## Strain along [1-100] under uniaxial stress needed for a chosen mean nearest-neighbour distance in BiSb3Te6 (R3m)

Target: a mean nearest-neighbour distance of 3.031 Å for BiSb3Te6 (R3m), within 0.001 Å. I vary the strain along [1-100] under uniaxial stress and calculate with PBE+D3(BJ), using VASP. My choice is limited to -3.6, -2.4, -1.2 and 0 %.

Starting point −1.2 %. Result: 3.039 Å. Current result: too high. Because stretching a crystal usually moves its atoms apart, the next setting is −3.6 %. It gives 3.023 Å. A straight line through the last two runs reaches the target at about −2.4 %. The nearest setting available is −2.4 %, which gives 3.031 Å. That is within the tolerance, so I stop here.

Below are all runs, in the order in which I ran them.

```
strain (%),mean nearest-neighbour distance (Å)
-1.2,3.039
-3.6,3.023
-2.4,3.031
```